MgGa2O4 (spinel): share of Ga replaced by In required for a specified mean nearest-neighbour distance

The mean nearest-neighbour distance of MgGa2O4 (spinel) depends on the share of Ga replaced by In, and SevenNet-l3i5 runs in SevenNet are used to find where it reaches 2.068 Å, within 0.005 Å. The set of permitted settings is limited to 0, 25, 50, 75 and 100 %.

Starting at 100 %, the run returns 2.099 Å. With the first run at an end of the range and its value too high, only one direction is left to explore. The workflow continues with 75 %: 2.068 Å. This value is close enough to the target, and the search stops here.